The workflow varies the pressure for TaVO5 (I4mm). It stops when the calculated volume per atom is within 0.20 Å³ of 13.59 Å³. All runs use PBEsol in VASP 6.6.1. The available settings are limited to 0, 5, 10 and 20 GPa.

A first calculation is made at 0 GPa. It returns 16.98 Å³. The value so far is too high. Since pressure lowers the volume per atom, the next setting is taken from the side this points to. That setting is 5 GPa. It gives 16.42 Å³.

The direction was right, but the step was too small. A run at 10 GPa, further along, follows. The result is 15.89 Å³. The change moved the value toward the target without reaching it. The next run continues in the same direction, at 20 GPa. It gives 13.46 Å³. The result matches the target of 13.59 Å³ within the tolerance. No further runs are needed.